**Finding the strain along [1-100] under uniaxial stress that gives AlB5N6 (P3m1) a chosen transverse strain**

Which strain along [1-100] under uniaxial stress brings the transverse strain of AlB5N6 (P3m1) to −0.14 %, give or take 0.03 %? Runs with GFN1-xTB in tblite 0.8.0 settle it. The available runs cover -2, -1, +1 and +2 % and nothing in between.

Starting from −2 %, the calculation gives 0.33 %. So far the result is too high, and a crystal that is stretched in one direction usually shrinks across it. That points the search toward −1 %, where the value becomes 0.16 %. Drawing a straight line through the last two points puts the target near +0.8 %. The closest setting we can use is +1 %, and it yields −0.15 %. The value meets the target of −0.14 % within the tolerance. The search is complete after three runs.